### Which biaxial strain in the (0001) plane brings BaPt5 (P6/mmm) to the target density?

At which biaxial strain in the (0001) plane does the density of BaPt5 (P6/mmm) come to 15.257 g/cm³, within 0.010 g/cm³? We answer this with LAK calculations in VASP. The workflow supports runs at -1.5, -1, -0.5 and 0 % and at no other settings.

The first run, at −1.5 %, gives 15.351 g/cm³.

With the value too high at this point, the physics helps: stretching a crystal usually lowers its density. Following that, the next setting is −1 %, which gave 15.259 g/cm³.

That is inside the tolerance for a target of 15.257 g/cm³, so we stop after two runs.